## Searching crystals of three elements for a given minimum direct gap

The question: which of 11 crystals of three elements has a minimum direct gap of 4.68 eV, within 0.20 eV? We calculate the minimum direct gap with LDA in Quantum ESPRESSO 7.5, one candidate at a time. The geometries come from an earlier relaxation with r2SCAN+D3(BJ).

For each candidate we already know the mean atomic mass, shown in the table below.

```
candidate        mean atomic mass (u)
ZnSnO2 (Pm)                        54
AlHO2 (Cmc2_1)                     15
ScHO2 (Pnma)                       19
HfPtS4 (P2/m)                      84
GaBN2 (Pmm2)                       27
MoSeS (C2/m)                       69
ZrNCl (R-3m)                       47
GaInS2 (P3m1)                      62
Mo2SeS3 (C2/m)                     61
ZrSnSe4 (P-3m1)                    88
TiCl2F2 (Cmmm)                     31
```

The choice is guided by earlier results for crystals of three elements, in which those with a higher mean atomic mass mostly have a smaller minimum direct gap. First up is HfPtS4, with a minimum direct gap of 0.86 eV. Too low, so we move to a lower mean atomic mass and try GaBN2 (27 u), which gives 2.02 eV. Since the result is below the target, we pick AlHO2, with a lower mean atomic mass of 15 u. Result: 5.43 eV. The last two results, joined by a straight line, suggest a mean atomic mass of about 18 u. Nearest among the rest is ScHO2 with 19 u, and it comes out at 4.63 eV. ScHO2 meets the target with 4.63 eV, after four runs in total.